Sought: the strain along [100] under uniaxial stress at which Sn (I4_1/amd) has a product of resistivity and mean free path of 8.29 ×10⁻¹⁶ Ω m², within 0.01 ×10⁻¹⁶ Ω m². Calculations with PBEsol in the unnamed plane-wave code. The available settings are limited to -3.6, -2.4, -1.2 and 0 %.

Run 1 at 0 %: 8.38 ×10⁻¹⁶ Ω m². The first run used the extreme setting, and its value was too high, so only settings on one side remain. Next is -1.2 %, giving 8.29 ×10⁻¹⁶ Ω m². That matches 8.29 ×10⁻¹⁶ Ω m² within tolerance, and the search stops here, after two runs.